We search 11 films that contain vanadium for one with a density of states near the Fermi level of 1.15 states/eV per atom. A deviation of up to 0.03 states/eV per atom is accepted. Each candidate is calculated in turn with PBEsol in VASP. Earlier calculations give the mean nearest-neighbour distance of each candidate. The table lists them.

| candidate | crystal structure | film | mean nearest-neighbour distance (Å) |
|---|---|---|---|
| VRuSi(110) | half-Heusler | 10.0 Å | 2.3865 |
| Zr2VN3(010) | Immm | 6.7 Å | 2.1237 |
| VRh2Sn(100) | I4/mmm | 6.0 Å | 2.6381 |
| V2RuMo(110) | Heusler | 6.4 Å | 2.5341 |
| VW2CN2(010) | Amm2 | 7.1 Å | 2.0657 |
| Sr2VO4(001) | – | 13 Å, Sr at the surface | 2.1005 |
| VNiPt(100) | Imm2 | 5.3 Å | 2.4428 |
| ZrVNi4(100) | C2/m | 15.5 Å | 2.4590 |
| Hf2VRh(110) | P4/mmm | 4.5 Å | 2.5726 |
| VNi2RuSi4(110) | – | 8 Å, V at the surface | 2.4036 |
| Ti3VSi2(100) | – | 10 Å, V at the surface | 2.3458 |

Among films that contain vanadium, a larger mean nearest-neighbour distance mostly goes with a higher density of states near the Fermi level. Earlier results show this. We use it to choose the next candidate.

The first crystal tried is VRuSi(110). The result is 1.11 states/eV per atom.

The value is too low. We therefore choose a crystal with a larger mean nearest-neighbour distance. That crystal is VNi2RuSi4(110), with 2.4036 Å. It gives 0.49 states/eV per atom.

With VNi2RuSi4(110), the value moved the wrong way. The rule of thumb does not hold here. The mean nearest-neighbour distance alone does not decide the result. We continue. Since the result is too low, the next candidate has a larger mean nearest-neighbour distance. It is VRh2Sn(100), whose mean nearest-neighbour distance is 2.6381 Å. The calculation gives 1.14 states/eV per atom.

The result lies within the tolerance. So this is the crystal sought.